# Search over strain along [11-20] under uniaxial stress for a set effective hole mass in W3MoSe2S6 (P3m1)

We want the strain along [11-20] under uniaxial stress that brings the effective hole mass of W3MoSe2S6 (P3m1) to 0.70 mₑ, give or take 0.01 mₑ. Calculations with PBE+D3(BJ), run in VASP 6.6.1, are used to find it. We can run at -1.5, 0, +1.5 and +3 % and at no other settings.

A first calculation at 0 % comes out at 0.72 mₑ.

That is too high, and one run does not show which way to go, so a second run is made at +1.5 %. It gives 0.70 mₑ. That is near enough to 0.70 mₑ. Search finished after two runs.